### Zn2Al3GaO8 (Cm): the strain along [001] under uniaxial stress required for a given volume per atom

Calculations with PBE in VASP 6.6.1 were used to find the strain along [001] under uniaxial stress at which Zn2Al3GaO8 (Cm) has a volume per atom of 10.292 Å³, within 0.004 Å³. The settings at which runs are possible are limited to -3, -2, -1 and 0 %.

First, a run at 0 % was made, giving 10.380 Å³. It is known that stretching a crystal usually gives it more volume. With the current value too high, the search was therefore moved to -2 %, where 10.321 Å³ was found. The last two runs, joined by a straight line, reach the target at about -3.0 %. The run at -3 %, the nearest available setting, gave 10.291 Å³. The target of 10.292 Å³ is met within the tolerance, so no further runs were needed.